For ZrOs (CsCl type) we set out to find the share of Os replaced by Co at which its lattice parameter a reaches 3.290 Å, within 0.001 Å, by calculation with MACE-MPA-0 in MACE 0.3.16. Our runs are restricted to 0, 6.25, 12.5 and 25 %, which means any answer must come from among these points.

A first run at 12.5 % yielded 3.281 Å. Since the value was below the target and one run alone gave no indication of direction, we tried 6.25 % next and obtained 3.286 Å. The last two runs, joined by a straight line, point to about 1.2 %. At 0 %, the nearest setting we could use, the calculation gave 3.290 Å. Since this is within the tolerance, the search was complete.

For reference, every run mentioned above is collected in the following table in the order it was carried out.

```
share replaced (%)  a (Å)
12.5                3.281
6.25                3.286
0                   3.290
```